Using VASP with PBE, we change the biaxial strain in the (0001) plane for Al2SbAs (R3m) until its minimum direct gap lies within 0.007 eV of 0.379 eV. Only -2.4, -1.6, -0.8 and 0 % are available as settings for the runs.

The run at 0 % comes first and returns 0.361 eV. The first run used an end setting of the range and its result was too low, so only settings on one side remain. The next is -1.6 %, which gives 0.426 eV. A straight line through the last two results points to roughly -0.44 %. We take -0.8 %, the nearest setting available, and get 0.396 eV. Result: no suitable setting. The target 0.379 eV falls between the results of the adjacent settings -0.8 % and 0 %, both outside the tolerance. Best is -0.8 %, with 0.396 eV, and a linear estimate gives about -0.41 %.

Table of the runs described above, in the order made:

| strain (%) | minimum direct gap (eV) |
|---|---|
| 0 | 0.361 |
| -1.6 | 0.426 |
| -0.8 | 0.396 |